### Finding a wanted minimum direct gap among crystals of space group Cm

Among 10 crystals of space group Cm, we look for a minimum direct gap of 4.656 eV, give or take 0.200 eV. The candidates are calculated one after another using optB88-vdW in VASP. Structural relaxation was done in a separate step with PBE, ahead of these calculations.

The candidates and their mean atomic mass, which is known in advance, are as follows.

```
candidate   mean atomic mass (u)
KMg2ScF8                   23.72
Y2TaPO8                    43.14
KScZn2F8                   30.57
Hf3GeO8                    61.34
Si9Sn                      37.15
Ge2TeS                     76.23
KScHg2F8                   53.10
GePb3TeSe3                132.34
Si9Ge                      32.54
KScCd2F8                   38.40
```

Among crystals of space group Cm, a higher mean atomic mass has mostly gone with a smaller minimum direct gap in earlier results, which helps us decide what to try.

Our first calculation is for Y2TaPO8, and it gives a minimum direct gap of 3.333 eV. Too low. We move to KMg2ScF8, whose mean atomic mass is lower at 23.72 u, and get 5.178 eV. From a straight line through the last two points, the target should sit at a mean atomic mass of about 29.21 u. KScZn2F8, at 30.57 u, is the closest one left and gives 4.537 eV. With this result within the tolerance, we have found our crystal after three runs in total.